### The biaxial strain in the (001) plane at which Al2InN3 (Cmc2_1) reaches a given band gap

To find the biaxial strain in the (001) plane at which Al2InN3 (Cmc2_1) has a band gap of 1.783 eV (within 0.020 eV), calculations were run with PBE+D4 using VASP. The crystal structures had been relaxed with PBE before these calculations were made. Calculations exist at -1.5, 0, +1.5 and +3 %. Settings in between were not run.

Starting at 0 %, the calculation gives 2.161 eV. Too high so far. A second point is needed to find the direction, and the run at −1.5 % gives 2.269 eV. That moved away from the target. The search therefore turns to +1.5 %, on the other side, which gives 1.965 eV. A straight line through the last two runs reaches the target at about +3.3 %. The nearest available setting is +3 %, which gives 1.777 eV. Since this falls within the tolerance, the search is complete.